The aim is to locate the strain along [010] under uniaxial stress for which BaTi2PbO6 (Amm2) has a band gap of 2.413 eV, accurate to 0.007 eV, and GPAW 26.7.0 calculations at the WC level serve this purpose. The structures had been optimised beforehand with r2SCAN, a different method from that of the present calculations. Only the settings 0, +0.8, +1.6 and +2.4 % are accessible to the calculations, which restricts the comparison to these points.

The search begins at 0 %, where the result is 2.276 eV. A value that is too low at the very end of the range leaves only the settings on one side to be tried, and the search accordingly moved to +1.6 %, where the result was 2.364 eV.

Drawing a straight line through the last two points suggests roughly +2.49 %, so the run is made at the nearest setting, +2.4 %, which yields 2.411 eV. Since this meets the target of 2.413 eV within the tolerance, the search ended here, having required three runs in all.